The task was to find a crystal with a defect formation energy of 5.180 eV, within 0.100 eV, among 13 molybdenum vacancies. Calculations used PBE+D3(BJ) in VASP, one crystal after another. The outward shift of the neighbours of every candidate was already known from earlier calculations. Here they are.

```
candidate,crystal structure,defect,mean outward shift of neighbours (Å)
NbMoSe2S2,P3m1,"Mo vacancy, cell of 23 atoms",0.0
TaMo3Se2S6,P3m1,"Mo vacancy (site 3 of 3), cell of 35 atoms",0.1
TiMo3Te4S4,P3m1,"Mo vacancy (next to 3 S and 3 Te), cell of 35 atoms",0.0
WMo3Se8,P-6m2,"Mo vacancy (site 1 of 2), cell of 35 atoms",0.0
NbWMo2S8,P3m1,"Mo vacancy (site 2 of 2), cell of 35 atoms",0.1
Mo4SeS7,Pm,"Mo vacancy (site 1 of 4), cell of 23 atoms",0.0
WMoSe4,P-6m2,"Mo vacancy, −1.6% biaxial strain in the (0001) plane, cell of 23 atoms",-0.1
Mo2TeS3,P3m1,"Mo vacancy (next to 3 S and 3 Te), cell of 23 atoms",-0.1
Mo2SeS3,Pmn2_1,"Mo vacancy (next to 3 S and 3 Se), cell of 23 atoms",-0.1
Mo2Se3S,P3m1,"Mo vacancy (next to 6 Se), cell of 23 atoms",-0.1
W2Mo2TeSe7,P3m1,"Mo vacancy (next to 6 Se), cell of 35 atoms",0.0
TaWMo2Se8,P-6m2,"Mo vacancy, cell of 35 atoms",0.0
WMo3Se4S4,P3m1,"Mo vacancy (next to 3 S and 3 Se), cell of 35 atoms",0.0
```

We relied on a trend seen in molybdenum vacancies. Where the outward shift of the neighbours was larger, the defect formation energy was mostly higher too. The next candidate was picked on that basis. We started with the Mo vacancy in WMo3Se4S4. It gave 5.727 eV. The result was above the target. We chose the Mo vacancy in WMoSe4, whose outward shift of the neighbours was smaller at -0.1 Å. It gave 5.152 eV. This was the crystal we were looking for. The search stopped.